**A crystal with the wanted degree of spin polarisation near the Fermi level, picked from crystals of space group F-43m**

Goal: find which of 9 crystals of space group F-43m has a degree of spin polarisation near the Fermi level of 100 %, within 3 %. We calculate the degree of spin polarisation near the Fermi level one candidate at a time with LAK in VASP 6.6.1. The crystal structures were relaxed beforehand with PBE. The mean atomic mass of each candidate is already known:

```
candidate    mean atomic mass (u)
CaTaFePbO6                     58
BaSrCrBiO6                     58
HfNbFe4                        82
BaSrCrBiSe6                    96
ZrNbFe4                        68
FeCoNi2                        58
TaRuGePbO6                     66
CoNi2Pd                        71
BaSrMgReO6                     53
```

Earlier work on crystals of space group F-43m suggests a rule of thumb: where the mean atomic mass is higher, the degree of spin polarisation near the Fermi level is mostly lower. We follow it here.

We started with CoNi2Pd. Its degree of spin polarisation near the Fermi level comes out at 73 %. Below target. Next is CaTaFePbO6, with a lower mean atomic mass (58 u). Result: 43 %. Not what the rule of thumb predicted: CaTaFePbO6 is further off. Mean atomic mass isn't everything here. On to the next. Being too low, this led us to a candidate with a lower mean atomic mass, namely BaSrMgReO6 (53 u), for which the calculation gives 100 %. So this crystal is the one the search was after. Done after three runs.